Calculations with r2SCAN, performed in VASP 6.6.1, are used to determine the biaxial strain in the (001) plane at which In4SbP3 (P-43m) attains a mean nearest-neighbour distance of 2.620 Å, within 0.002 Å. Runs are restricted to the settings 0, +1.5, +3 and +4.5 %.

The first run, at 0 %, gives 2.610 Å. At this stage the result was too low. It is known that stretching a crystal usually moves its atoms apart. Accordingly, the search moved to +3 %, where the calculated value was 2.632 Å. Drawing a straight line through the two latest results gives about +1.4 % for the target. The run is made at +1.5 %, the nearest available setting, and yields 2.621 Å. This result lies within the tolerance, and the search ended.

All calculations described above are summarized below in chronological order.

| strain (%) | mean nearest-neighbour distance (Å) |
|---|---|
| 0 | 2.610 |
| 3 | 2.632 |
| 1.5 | 2.621 |